Control of the minimum direct gap of TiSnPb2O6 (Pmm2) by the pressure

We ask at which pressure the minimum direct gap of TiSnPb2O6 (Pmm2) reaches 2.52 eV within 0.02 eV, and answer this with PBEsol calculations in VASP. We compute this quantity only at 0, 2, 4, 6 and 8 GPa.

Starting at 0 GPa, we obtain a value of 2.14 eV. Because the first run sits at an extreme setting and its value falls short of the target, every remaining candidate lies on one side. The next run uses 4 GPa and yields 2.35 eV. A straight line through the last two runs reaches the target at about 7.2 GPa. The nearest available setting, 8 GPa, gives 2.51 eV. This run satisfies the tolerance and completes the search.